Films that contain gallium screened for a target electron affinity

There are 11 films that contain gallium to choose from. We look for one with an electron affinity of 3.91 eV, within 0.03 eV. The electron affinity is calculated with r2SCAN in GPAW, one candidate at a time.

Earlier calculations give the band gap of every candidate. These values are listed below.

<table>
<tr><th>candidate</th><th>crystal structure</th><th>film</th><th>band gap (eV)</th></tr>
<tr><td>Al2GaSb3(010)</td><td>Imm2</td><td>19.6 Å</td><td>0.90</td></tr>
<tr><td>AlGaInAs3(010)</td><td>Imm2</td><td>10.3 Å</td><td>1.07</td></tr>
<tr><td>Ga2SbAs(11-20)</td><td>P3m1</td><td>10.6 Å</td><td>1.11</td></tr>
<tr><td>LiGaSe2(110)</td><td>I-42d</td><td>10.4 Å</td><td>2.81</td></tr>
<tr><td>GaIn2Sb3(100)</td><td>Imm2</td><td>9.0 Å</td><td>0.93</td></tr>
<tr><td>Ga4Sb3As(010)</td><td>Cm</td><td>10.6 Å</td><td>0.80</td></tr>
<tr><td>Al2Ga3Sb5(100)</td><td>Imm2</td><td>4.3 Å</td><td>1.43</td></tr>
<tr><td>Ga2BAs3(11-20)</td><td>P3m1</td><td>3.9 Å</td><td>1.97</td></tr>
<tr><td>CaGaGeH(11-20)</td><td>P3m1</td><td>8.3 Å</td><td>0.79</td></tr>
<tr><td>GaP(110)</td><td>zinc blende</td><td>5.8 Å</td><td>0.73</td></tr>
<tr><td>AlGaBAs3(11-20)</td><td>P3m1</td><td>9.6 Å</td><td>0.89</td></tr>
</table>

We know something about films that contain gallium from earlier results. When their band gap rises, their electron affinity mostly falls. So a candidate with a larger band gap likely has a smaller electron affinity.

The first candidate is AlGaBAs3(11-20). Its electron affinity comes out as 4.34 eV.

The last result is too high. We therefore try Al2Ga3Sb5(100), whose band gap of 1.43 eV is larger. This gives 3.76 eV.

A linear estimate from the last two results points to a band gap near 1.29 eV. The closest remaining candidate is Ga2SbAs(11-20) (1.11 eV). The result is 3.92 eV.

This crystal meets the tolerance. The search ends after three runs.